**Searching crystals that contain cadmium for a target band gap**

Target: a band gap of 0.63 eV ± 0.03 eV, among 9 crystals that contain cadmium. Each band gap is calculated individually with WC in Quantum ESPRESSO. The crystal structures were relaxed beforehand with PBEsol. For all candidates, the mean atomic mass is known in advance:

```
candidate             mean atomic mass (u)
Cd2HgSeS2 (I-4m2)                       95
Cd5HgSe3S3 (Cm)                         91
CdSn2TeSe2 (Imm2)                      106
CdS (zinc blende)                       72
CdTe (zinc blende)                     120
Sr2CdHg4Sn (R-3m)                      151
TiCdNi (P-62m)                          73
Ca2MgCdI2N2 (Cmm2)                      62
Cd3Hg3TeSe2S3 (P31m)                   110
```

Previous results for crystals that contain cadmium show mean atomic mass and band gap moving in opposite directions in most cases, with a higher mean atomic mass usually paired with a smaller band gap. This guides the selection. The search begins with TiCdNi, whose band gap is 0.00 eV. That is too low, so a crystal with a lower mean atomic mass comes next: Ca2MgCdI2N2, with a mean atomic mass of 62 u. It gives 0.65 eV. The search therefore ends here, with this crystal as the one sought.